Crystals that contain indium screened for bulk modulus

Among 12 crystals that contain indium, I searched for one with a bulk modulus of 58 GPa, within 2 GPa. The calculations used GFN1-xTB in tblite, one candidate per run.

Here is the volume per atom of each candidate, taken from earlier calculations.

| candidate | structure | volume per atom (Å³) |
|---|---|---|
| In3BP4 | P-43m | 22.37 |
| ScIn6BN8 | P-42m | 13.97 |
| Al3Ga2InAs4P2 | P1 | 22.67 |
| In5As4P | Cm | 27.75 |
| In8As5P3 | Pm | 27.45 |
| Al5InP6 | P3m1 | 22.34 |
| Ga3InAsN3 | P3m1 | 16.37 |
| YGa4InN6 | Cm | 12.64 |
| AlGa2In2P5 | R3m | 23.50 |
| AlGaIn2P4 | P-4m2 | 23.84 |
| Ga5InAs3P3 | Cm | 23.42 |
| Al2Ga3InP6 | P1 | 22.53 |

Earlier results tell us something about crystals that contain indium. When the volume per atom is larger, the bulk modulus is mostly lower. I relied on that.

1. YGa4InN6 came first. Its bulk modulus is 93 GPa.
2. The value is too high. Next came AlGa2In2P5, with a larger volume per atom of 23.50 Å³. That gives 70 GPa.
3. The result is above the target. I moved to a crystal with a larger volume per atom, In5As4P with 27.75 Å³. It comes out at 55 GPa.
4. Joining the last two results with a straight line, the target falls at a volume per atom of about 26.90 Å³. Of the remaining crystals, In8As5P3 is closest, at 27.45 Å³. It gives 58 GPa.

That settles it, after four runs in total.